### Determination of the biaxial strain in the (100) plane at which GaAlN2 (Cm) attains a specified band gap

The biaxial strain in the (100) plane at which the band gap of GaAlN2 (Cm) reaches 2.934 eV, within 0.004 eV, is sought. It is determined by calculations with PBE in the unnamed code. Calculations are available only at the settings -3.6, -2.4, -1.2 and 0 %.

Starting at 0 %, the calculation yields 2.757 eV. At the outermost setting used in the first run, the value came out too low, which leaves only the settings on one side. Of these, -1.2 % is taken next and gives 2.882 eV. The change was in the right direction but too small. A run further on, at -2.4 %, gives 2.920 eV. The last step went in the right direction but not far enough, so -3.6 % is tried next. It gives 2.931 eV. The tolerance is met, and no further runs are needed. In all, four runs were made.